**Which of the crystals that contain lithium reaches the wanted density of states near the Fermi level**

Among 11 crystals that contain lithium, the one with a density of states near the Fermi level of 0.654 states/eV per atom, within 0.020 states/eV per atom, was sought by calculating one candidate after another with rev-vdW-DF2 in Quantum ESPRESSO 7.5.

The mean atomic mass, already known for each candidate, is listed in the following table.

```
candidate          mean atomic mass (u)
LiAuB2C2 (P-3m1)                   41.6
LiInO2 (P4/mmm)                    38.4
LiTaAuCl6 (R3)                     66.4
LiGaTe2 (R3m)                      83.0
LiTaAuI6 (R3)                     127.4
LiSn2C4 (Amm2)                     41.8
Li2MgTl (Heusler)                  60.6
LiIr (WC type)                     99.6
LiTaAuBr6 (R3)                     96.0
Li2MgIn (Heusler)                  38.3
Li2MgPb (Heusler)                  61.3
```

For crystals that contain lithium, previous results indicate that the density of states near the Fermi level is mostly higher when the mean atomic mass is higher, and the search made use of this. The first calculation, for LiGaTe2, gives a density of states near the Fermi level of 0.445 states/eV per atom. As the result falls short of the target, LiTaAuI6, with a higher mean atomic mass of 127.4 u, is calculated next and gives 0.646 states/eV per atom. That matches 0.654 states/eV per atom within the tolerance, so this crystal is the one being looked for.